### BaZrAl2O6 (P4/mmm): the pressure at which a target lattice parameter c is reached

The question is at which pressure the lattice parameter c of BaZrAl2O6 (P4/mmm) reaches 7.530 Å, within 0.007 Å. It is answered by MACE-MPA-0 calculations in MACE. No settings other than 0, 2.5, 5 and 10 GPa are accessible for the runs.

First, 0 GPa is tried. This gives 7.569 Å.

It is known that pressure usually shortens the lattice parameters. With the current value too high, the search was therefore moved to 2.5 GPa, which gave 7.530 Å. This result is accepted, as it falls within the tolerance of the target. The search required two runs.